This search looks for the pressure that brings the density of ScAl3N4 (P3m1) to 3.29 g/cm³, within 0.01 g/cm³, using PBEsol in CP2K. Possible settings: 0, 4, 8 and 16 GPa only.

Run one is at 16 GPa and gives 3.56 g/cm³. Next run: 4 GPa, chosen because the value is too high and pressure raises the density. It gives 3.37 g/cm³.

Following a straight line through the last two runs, about −1.1 GPa should hit the target. At 0 GPa, the nearest setting available, the result is 3.29 g/cm³. This is within the tolerance, so the search ends.